Finding the strain along [0001] under uniaxial stress that gives LiHO (R3m) the wanted mean nearest-neighbour distance

This page tracks a search: what strain along [0001] under uniaxial stress brings the mean nearest-neighbour distance of LiHO (R3m) to 1.2917 Å, to within 0.0008 Å? The calculations use PBEsol in Quantum ESPRESSO 7.5. Only -4.5, -3, -1.5 and 0 % are available as settings for the runs.

The first run, at 0 %, gives 1.3077 Å. With the value too high, we turn to -1.5 %, because stretching a crystal usually moves its atoms apart. This run gives 1.3019 Å. A straight line through the last two points meets the target at roughly -4.1 %. At -4.5 %, the nearest setting, we get 1.2920 Å. This lies within the tolerance, so the search stops here after three runs.